The task is to determine the biaxial strain in the (010) plane that brings the minimum direct gap of Na2CaSnO4 (C2/m) to 2.033 eV, allowing a deviation of 0.010 eV. Each run is an LDA calculation in CP2K. Consider only -1.6, -0.8, 0, +0.8 and +1.6 %, since runs at any other setting are not possible here.

We begin at -1.6 % and obtain 2.252 eV. At the outermost setting the value is too high. The remaining candidates all lie on one side, and the next is -0.8 %. This run gives 2.185 eV. From the last two runs, a linear estimate gives +1.01 %. The run at the nearest setting, +0.8 %, yields 2.040 eV. This lies within the tolerance, and the search ends.

All runs are tabulated below in the order performed.

```
strain (%)  minimum direct gap (eV)
-1.6                          2.252
-0.8                          2.185
0.8                           2.040
```